For BeTe (zinc blende), the share of Be replaced by Mg is sought at which the band gap comes to 2.921 eV within 0.040 eV. The runs use r2SCAN+rVV10 in VASP. Calculations are available only at the following settings: 0, 25, 75 and 100 %.

A first run is made at 100 %. It gives 3.089 eV. A value that is too high at an extreme setting leaves one direction open. The search moves to 75 %, which gives 2.909 eV.

The value falls inside the tolerance around the target, 2.921 eV, and the search ends. Interpolation between the runs places exactly 2.921 eV at about 76.7 %.